Screening of crystals of four elements by minimum direct gap

This section searches 8 crystals of four elements for a minimum direct gap of 2.0 eV, with a tolerance of 0.1 eV. Each candidate is calculated in turn with r2SCAN using VASP.

The following table reports the formation energy of each candidate from earlier calculations.

| candidate | structure | formation energy (eV/atom) |
|---|---|---|
| Ga2In2As3P | R3m | -0.397 |
| Mg3Zn3In4N8 | C2 | -0.174 |
| Cs2LiInCl6 | R-3m | -1.955 |
| MgBeHg2Te4 | P3m1 | -0.396 |
| SrSc2TiO6 | R32 | -3.385 |
| Ga2InSb2P | I-4m2 | -0.224 |
| K2LiLuCl6 | R-3m | -2.344 |
| YScGaN3 | Imm2 | -1.355 |

Within crystals of four elements, earlier results link a higher formation energy to a smaller value of minimum direct gap in most cases. The candidates are chosen accordingly.

The first candidate is SrSc2TiO6, with a minimum direct gap of 2.6 eV.

This result is too high, so the next candidate has a higher formation energy: K2LiLuCl6, with -2.344 eV/atom. It gives 5.7 eV.

Against the rule of thumb, the result for K2LiLuCl6 lies further from the target. The formation energy alone does not determine the outcome, so the search proceeds. To bring the value down, the next candidate is Mg3Zn3In4N8, with a higher formation energy of -0.174 eV/atom. Its result is 0.3 eV.

Because the result is too low, YScGaN3 is calculated next. Its formation energy of -1.355 eV/atom is lower, and it yields 2.0 eV.

The crystal therefore meets the requirement, and no further candidate is examined.